Calculations with PBEsol in GPAW 26.7.0 are used to locate the biaxial strain in the (001) plane at which the mean nearest-neighbour distance of Sr5Si3 (I4/mcm) reaches 3.0732 Å to within 0.0008 Å. Runs are limited to 0, +0.5, +1 and +1.5 %, and no intermediate settings are available.

The initial calculation at 0 % yields 3.0580 Å. Physically, stretching a crystal usually moves its atoms apart. As the value so far is too low, the next run was made with +0.5 %, which yields 3.0632 Å. Drawing a straight line through the two most recent points gives about +1.46 % for the target. The closest setting we can use is +1.5 %, and it yields 3.0732 Å. The deviation from the target is now within the tolerance. In all, three runs were made.